Selecting a crystal with a target density of states near the Fermi level from crystals that contain tantalum

We searched 12 crystals that contain tantalum for a crystal whose density of states near the Fermi level equals 0.71 states/eV per atom to within 0.02 states/eV per atom, calculating one candidate at a time with r2SCAN in VASP. Previously calculated values of the volume per atom for the candidates are summarised below.

\begin{tabular}{lr}
\hline
candidate & volume per atom (Å³) \\
\hline
TaNbSiC (Pmm2) & 14.605 \\
Ta2NbVN4 (P3m1) & 12.423 \\
Ta4Ru2N3 (C2/m) & 12.760 \\
Hf3Ta3C2N (P3) & 14.624 \\
TaW (Fd-3m) & 16.820 \\
TaMoSiC (R3m) & 13.557 \\
TaMoCN (P-6m2) & 10.758 \\
Ta3W3N4 (P4mm) & 11.690 \\
HfTa3C4 (C2/m) & 11.416 \\
K2TaBr6 (Fm-3m) & 31.930 \\
TiTaAl5Co (P4/mmm) & 14.900 \\
Ca2TaSbO6 (P4/mmm) & 13.892 \\
\hline
\end{tabular}

The choice was guided by earlier results for crystals that contain tantalum, in which a larger volume per atom mostly went with a higher density of states near the Fermi level. The search began with K2TaBr6, which gave 0.97 states/eV per atom. The value was above the target. A crystal with a smaller volume per atom, TaW at 16.820 Å³, was calculated next and yielded 0.72 states/eV per atom. This crystal was therefore the one sought, and the search ended.